Our aim was to identify, among 12 crystals that contain zinc, a crystal with a bulk modulus of 48.46 GPa to within 1.00 GPa. Each candidate's bulk modulus was calculated in turn with Stillinger-Weber in LAMMPS 22 Jul 2025. Previous calculations provide the volume per atom for all candidates, which are summarised in the table that follows.

| candidate | structure | volume per atom (Å³) |
|---|---|---|
| Zn3CdTe3S | Pm | 27.36 |
| Zn3Cd5SeS7 | R3m | 23.19 |
| Zn3Cd3Te5S | P3m1 | 29.52 |
| Zn2CdTe3 | Cmc2_1 | 30.15 |
| Zn6Te5Se | P31m | 27.34 |
| Zn3HgSe4 | Pm | 24.00 |
| Zn6TeSe5 | P3m1 | 23.84 |
| Zn3TeS2 | P3m1 | 22.89 |
| Zn6TeSe3S2 | Cm | 22.80 |
| ZnHg3Te4 | P-4m2 | 32.27 |
| Zn3Cd3Te5Se | P3m1 | 29.99 |
| Zn4Te3Se | Pmm2 | 26.93 |

Within crystals that contain zinc, earlier results show the volume per atom and the bulk modulus moving in opposite directions for the most part, with a larger volume per atom mostly meaning a lower bulk modulus, and this informed the order of the search.

1. A first calculation, for Zn3HgSe4, yielded a bulk modulus of 64.50 GPa.
2. The result was too high. We therefore chose a candidate with a larger volume per atom, Zn4Te3Se with 26.93 Å³, and obtained 63.66 GPa.
3. This is too high, so we turned next to a crystal with a larger volume per atom, namely Zn3Cd3Te5Se, whose volume per atom is 29.99 Å³. It gave 50.63 GPa.
4. A straight line through the last two results puts the target at a volume per atom of about 30.50 Å³. Of the remaining candidates, Zn2CdTe3 comes nearest with 30.15 Å³, and it gave 48.63 GPa.

This is the crystal that was sought, so the search ended here after four runs.